For 8 crystals that contain niobium, SevenNet-0 calculations in SevenNet determine the mean nearest-neighbour distance one crystal at a time until one matches 2.30 Å within 0.01 Å. Below, we list the mean atomic mass that is already known for each candidate.

| candidate | structure | mean atomic mass (u) |
|---|---|---|
| Sr2ZrNbO6 | P4/mmm | 45.5 |
| Zr2NbN3 | I4/mmm | 52.9 |
| NbAlCoIr | P4mm | 92.8 |
| Ta3Nb3As2P4 | Imm2 | 91.3 |
| Nb3Ir | Pm-3n | 117.7 |
| Sr2ZrNbO6 | C2/m | 45.5 |
| Ba2LaNbO6 | P4/mmm | 60.2 |
| Zr2HfNb2N5 | Cm | 61.7 |

Earlier results for crystals that contain niobium show that those with a higher mean atomic mass mostly have a larger mean nearest-neighbour distance. This guides the choice among the candidates.

The search begins with Sr2ZrNbO6 (P4/mmm), which gives 2.22 Å. To raise the value, the next candidate is Ba2LaNbO6, with a higher mean atomic mass of 60.2 u. It gives 2.30 Å. This crystal meets the target, and the search ends.